Calculations with PBE in VASP were used to determine the pressure at which Ba3Ti2PbO9 (Amm2) attains a band gap of 1.642 eV, within 0.040 eV. Within this study, runs can be made at 0, 4, 8 and 16 GPa and at no other setting.

At 0 GPa, the initial calculation yields 1.219 eV.

4 GPa was tried next, because the first run, made at the end of the range of settings, gave a value that was too low and left candidates on one side only. It gave 1.397 eV.

At 8 GPa, the setting closest to the linear estimate of 9.5 GPa, the result is 1.616 eV.

The result agrees with the target of 1.642 eV within the tolerance, so the search stopped here.